Target: a density of states near the Fermi level of 0.64 states/eV per atom, within 0.03 states/eV per atom. Candidates: 11 crystals that contain tungsten. Method: r2SCAN in VASP, one crystal per run. Before these calculations, all structures had been relaxed with LDA. We already have the mean atomic mass for all candidates, as listed here.

| candidate | structure | mean atomic mass (u) |
|---|---|---|
| AlCoW | P3_112 | 90 |
| FeW3 | R-3m | 152 |
| ReWO6 | P4/mmm | 58 |
| TaNi3CuW | R3m | 101 |
| TaCuRh3W | R3m | 123 |
| ZrTiW2Si4 | Pmm2 | 77 |
| TaCuWMo3 | R3m | 119 |
| Nb2W3Mo2 | C2/m | 133 |
| WBrO2 | P4/mmm | 74 |
| Au4WO4 | I4/mmm | 115 |
| RuWSi4 | C2/m | 66 |

Among crystals that contain tungsten, a higher mean atomic mass has mostly gone with a higher density of states near the Fermi level in earlier results, and this guides which candidate to try next.

1. Starting with ZrTiW2Si4, we obtain 0.38 states/eV per atom.
2. That is below the target, so the next candidate should have a higher mean atomic mass: TaNi3CuW, whose mean atomic mass is 101 u. It gives 1.11 states/eV per atom.
3. According to a straight line through the two most recent results, the target corresponds to a mean atomic mass of about 86 u. The candidate closest to this value is AlCoW, with 90 u, and it produces 0.64 states/eV per atom.

This crystal falls within the tolerance of the target, so the search ends with it.